# Adjusting share of Se replaced by S to reach a chosen band gap in Se (P3_221)

Goal: a band gap of 1.0 eV (within 0.1 eV) for Se (P3_221), to be reached by adjusting the share of Se replaced by S. All runs used PBE+D3(BJ) in VASP. The runs were limited to 0, 33.3, 66.7, 83.3 and 100 %. No other settings were possible.

A first calculation at 66.7 % gave 1.4 eV. Too high. With only one point the direction was not known, so a second run followed at 0 %, giving 0.5 eV. From a straight line through the last two points, the target lay at about 37 %. At 33.3 %, the nearest available setting, the result was 1.0 eV. That met the target within the tolerance. The search was closed after three runs.